## Searching crystals that contain oxygen for a given density

Which crystal, of 16 crystals that contain oxygen, reaches a density of 6.61 g/cm³, within 0.20 g/cm³? Candidates are calculated singly with MACE-MPA-0 in MACE 0.3.16. The mean atomic mass of each candidate is already known:

| candidate | structure | mean atomic mass (u) |
|---|---|---|
| Rb2KAuO | P4/mmm | 84.60 |
| BaCaSn2O6 | P4mm | 51.08 |
| Ba3Ti2NbO9 | Cmmm | 49.64 |
| LiTaO3 | C2/c | 47.18 |
| LuTiSO2 | P4/mmm | 57.38 |
| NaLaRu2O6 | Imm2 | 46.00 |
| Al4C2SO | Pm | 22.50 |
| BaPbSO2 | P4/mmm | 81.72 |
| Zn6CuO7 | Imm2 | 40.56 |
| RuWMoO8 | Cm | 46.26 |
| HfSn3O8 | P2/m | 55.22 |
| ZrHf3O8 | P2/m | 62.89 |
| Mg3Zn4O7 | R3m | 31.89 |
| CdCu2SiO4 | Ama2 | 41.45 |
| HfTa2NbO8 | Imm2 | 63.44 |
| Lu3YO6 | Cm | 70.98 |

Earlier results for crystals that contain oxygen suggest that a higher mean atomic mass usually comes with a higher density. The search uses this.

The first candidate is RuWMoO8, with a density of 5.50 g/cm³.

Too low. Next comes LuTiSO2, with a higher mean atomic mass of 57.38 u. Result: 6.65 g/cm³.

This is the crystal that was looked for, so the search ends.